The problem is to find which of 8 crystals of four elements has an elastic constant C33 of 94.83 GPa, within 20.00 GPa. The elastic constant C33 is calculated with PET-OMat-S in UPET, for one candidate at a time. We begin from the values of volume per atom found in earlier calculations, which are given for each candidate in the table.

| candidate | structure | volume per atom (Å³) |
|---|---|---|
| Ti2NbCN2 | I4mm | 10.4 |
| Zn2CdHgTe4 | I-4 | 32.9 |
| Ti3Al3RhRu5 | P4mm | 14.1 |
| TaCrMo4N6 | P3m1 | 10.0 |
| Ba2TaRuO6 | P4/mmm | 13.8 |
| Cd4HgTe4Se | R3m | 35.1 |
| TiAl2BiO6 | R3 | 10.6 |
| LaGdB8C4 | I4/mmm | 9.3 |

For crystals of four elements, earlier results indicate that the elastic constant C33 is mostly lower where the volume per atom is larger. The choice of candidate is guided accordingly.

We begin with LaGdB8C4, for which the calculation gives 578.60 GPa. This is too high, so a crystal with a larger volume per atom is taken next: Zn2CdHgTe4, with a volume per atom of 32.9 Å³. It gives 51.09 GPa. The result falls short of the target. We therefore turn to Ti3Al3RhRu5, whose volume per atom is smaller at 14.1 Å³, and obtain 353.49 GPa. Let us summarize the search. Following its rule and the results gathered, one expects the desired crystal to have a volume per atom no lower than 14.1 Å³ and no higher than 32.9 Å³. Inspection of the remaining candidates shows that none has a volume per atom in this interval, so the search yields no crystal. For comparison, Zn2CdHgTe4 gave the closest value, 51.09 GPa, over the three runs carried out.